## Screening crystals that contain bromine by band gap

For 11 crystals that contain bromine, a band gap of 1.9 eV is sought, within 0.1 eV. One candidate at a time is calculated, using PBE+D3(BJ) in Quantum ESPRESSO. The crystal structures were relaxed beforehand with PBEsol. This is a different method. The mean atomic mass is already known for each candidate. It is listed below.

| candidate | structure | mean atomic mass (u) |
|---|---|---|
| NaMgHBr2 | Pmmm | 42 |
| K2SnBr6 | Fm-3m | 75 |
| Li3Ag3BrF5 | P3m1 | 43 |
| Li3Ag3I5Br | P3m1 | 88 |
| Cs2GePbI2Br4 | I4/mmm | 112 |
| Sn2P2IBr | Cm | 84 |
| Cs2GePbBr6 | Fm-3m | 103 |
| Cs2SnBr6 | Fm-3m | 96 |
| Na2BrCl | P4/mmm | 40 |
| KBrO3 | R3m | 33 |
| Rb2SnBr2Cl4 | I4/mmm | 66 |

For crystals that contain bromine, earlier results indicate that a higher mean atomic mass mostly goes with a smaller band gap. The candidates are chosen with this in mind.

The search begins with NaMgHBr2. It gives 3.7 eV. This is too high. So a crystal with a higher mean atomic mass is taken next: K2SnBr6, with 75 u. It gives 1.1 eV. The target is placed at a mean atomic mass of about 65 u by a straight line. The nearest candidate left is Rb2SnBr2Cl4, with 66 u. It gives 1.9 eV. With this crystal, the search is complete after three runs.